The task is to find, among 10 crystals that contain molybdenum, a crystal whose minimum direct gap is 1.249 eV to within 0.020 eV. The minimum direct gap is computed with r2SCAN+D3(BJ) in VASP 6.6.1, one crystal after another.

The following table gives the known mean atomic mass of each candidate.

```
candidate	mean atomic mass (u)
WMoTeS3 (Cm)	84
Mo2TeS3 (Cm)	69
WMoSe2S2 (P-6m2)	84
MoS2 (P6_3/mmc)	53
WMoSe2S2 (P-3m1)	84
MoO2 (R3m)	43
MoTeSe (Pnma)	101
MoSeS (Pm)	69
W2Mo2Se7S (P3m1)	95
Mo2Se3S (P-3m1)	77
```

Among crystals that contain molybdenum, a higher mean atomic mass has so far mostly gone with a smaller minimum direct gap. This guides the choice of the next candidate. The first candidate is Mo2Se3S, and its minimum direct gap comes out as 1.474 eV. The value exceeds the target, so W2Mo2Se7S, with a higher mean atomic mass of 95 u, comes next and gives 1.262 eV. We have found the crystal we were looking for, after two runs.